**Finding the share of In replaced by Ga at which InN (wurtzite) reaches a target transverse speed of sound**

The question addressed is which share of In replaced by Ga gives InN (wurtzite) a transverse speed of sound of 3.00 km/s to within 0.07 km/s. The answer comes from a series of PBEsol calculations in VASP. The available settings are 0, 25, 50, 75 and 100 %, and runs at any other setting are not possible.

Starting at 75 %, the workflow obtains 3.70 km/s. As the result is too high and the direction of change is not yet known, the workflow tries 25 % next and obtains 3.03 km/s. With this, the target of 3.00 km/s is met within the tolerance, and no further runs are needed.